Selecting crystals of space group P-1 by band gap

The band gap of 10 crystals of space group P-1 is calculated one by one with r2SCAN in the unnamed code until one comes to 3.226 eV within 0.100 eV. Known volume per atom of the candidates, from earlier calculations:

| candidate | volume per atom (Å³) |
|---|---|
| ZrSiGeSnO8 | 10.354 |
| Ba2LaRuO6 | 15.687 |
| Ba2NaCu2AgO4 | 18.019 |
| ZrHfPb4 | 25.234 |
| MgSi | 18.769 |
| RuP3 | 15.301 |
| Na3Y3Se2S4 | 23.640 |
| KLi3PbO4 | 12.292 |
| Li4SeSO8 | 12.217 |
| Ta2NbVSe8 | 22.199 |

Within crystals of space group P-1, earlier data link a larger volume per atom with a smaller band gap in most cases. This guides the choice, and the rule is not applied beyond crystals of space group P-1.

First candidate: Na3Y3Se2S4, giving 2.552 eV. This is too low, so a crystal with a smaller volume per atom is next: Ta2NbVSe8, with 22.199 Å³. It gives 0.000 eV. Contrary to the rule of thumb, Ta2NbVSe8 moves the result away from the target, which shows that the volume per atom is not the only factor. The search continues. The next candidate, KLi3PbO4, has a smaller volume per atom of 12.292 Å³ and gives 2.095 eV. Below target, so a smaller volume per atom is needed. ZrSiGeSnO8, at 10.354 Å³, gives 3.173 eV. With this result the crystal meets the target of 3.226 eV, after four runs in all.